Task: find the thickness of a film with (001) faces at which the density of states near the Fermi level of Ti2Cu (I4/mmm) reaches 1.03 states/eV per atom, within 0.06 states/eV per atom. Calculations use r2SCAN in VASP. We can run at 5.3, 10.6, 15.9 and 21.2 Å and at no other setting.

The first run is at 10.6 Å. It gives 1.69 states/eV per atom. Too high. The direction is not yet known. A probe at 5.3 Å gives 2.57 states/eV per atom. Wrong direction. We move to the other side, to 21.2 Å. Result: 1.05 states/eV per atom. This is within the tolerance. The search ends after three runs.